### Searching germanium-doped crystals for a given maximum gap near the Fermi level

Among 8 germanium-doped crystals, we look for one with a maximum gap near the Fermi level of 1.118 eV, within 0.030 eV, calculating each candidate separately with PBE in the unnamed plane-wave code. The distance to the site's neighbours of each candidate is known from earlier calculations and is listed below.

| candidate | crystal structure | defect | mean distance to neighbours (Å) |
|---|---|---|---|
| Al4SbAsP2 | Pm | Ge-doped, cell of 32 atoms | 2.46 |
| Al2Os | I4/mmm | Ge-doped, −1.6% biaxial strain in the (001) plane, cell of 48 atoms | 2.81 |
| GaB5As6 | Cm | Ge-doped, cell of 36 atoms | 2.10 |
| Al2Ga2AsP3 | Cm | Ge-doped, cell of 32 atoms | 2.45 |
| Si4SnC5 | R3m | Ge-doped, cell of 40 atoms | 2.00 |
| SrFe2P4O14 | P-1 | Ge-doped, cell of 42 atoms | 1.91 |
| SiSn | R3m | Ge-doped, cell of 30 atoms | 2.67 |
| Al5Sb2As2P | Cm | Ge-doped, cell of 30 atoms | 2.49 |

For germanium-doped crystals, earlier results suggest that the distance to the site's neighbours and the maximum gap near the Fermi level tend to move in opposite directions. Candidates with a larger distance to the site's neighbours are therefore expected to have a smaller maximum gap near the Fermi level. For Ge-doped Al4SbAsP2, the first candidate, the calculated maximum gap near the Fermi level is 0.495 eV. The result lies below the target. The next candidate therefore has a smaller distance to the site's neighbours: Ge-doped Si4SnC5, at 2.00 Å, which gives 1.123 eV. This crystal meets the target within the tolerance, which ends the search after two runs.